At what share of Bi replaced by Pb does the lattice parameter a of Bi (R-3m) reach 4.4262 Å, to within 0.0050 Å? We answer this with calculations using PBEsol in VASP. Only the settings 0, 3.12, 6.25 and 12.5 % are open to calculation, and no values in between can be tried.

We begin at 6.25 % and obtain 4.4934 Å. This is too high, and a single run does not tell us which way to go. A second run at 0 % gives 4.5303 Å. That step moved us away from the target. We therefore try 12.5 %, on the other side, and obtain 4.4288 Å. This result lies within the tolerance, which completes the search.

The following table summarizes each run described so far, keeping the order in which they were made.

<table>
<tr><th>share replaced (%)</th><th>a (Å)</th></tr>
<tr><td>6.25</td><td>4.4934</td></tr>
<tr><td>0</td><td>4.5303</td></tr>
<tr><td>12.5</td><td>4.4288</td></tr>
</table>